Among 10 crystals of space group C2, we seek a mean nearest-neighbour distance of 1.63 Å, within 0.04 Å. Each trial is one PBEsol calculation in ABINIT.

For each candidate, the mean atomic mass is given:

| candidate | mean atomic mass (u) |
|---|---|
| Si2GeO6 | 25 |
| Na3LiAl4O8 | 19 |
| TaNb3Bi4 | 162 |
| K2GePbO4 | 53 |
| TaNb3P4 | 73 |
| TaNb3N4 | 64 |
| HfTi2O6 | 41 |
| B3AsO6 | 20 |
| V2CuBiO7 | 44 |
| SiC2O6 | 16 |

Earlier results for crystals of space group C2 show that a higher mean atomic mass mostly goes with a larger mean nearest-neighbour distance. This guides the choice.

Candidate 1 is SiC2O6, which gives 1.40 Å.

Too low, so the next pick has a higher mean atomic mass: HfTi2O6, 41 u, giving 1.82 Å.

A linear estimate places the target at about 30 u in mean atomic mass. Of the remaining crystals, Si2GeO6 (25 u) is nearest. Result: 1.64 Å.

The search ends here: this crystal is the one sought, after three runs.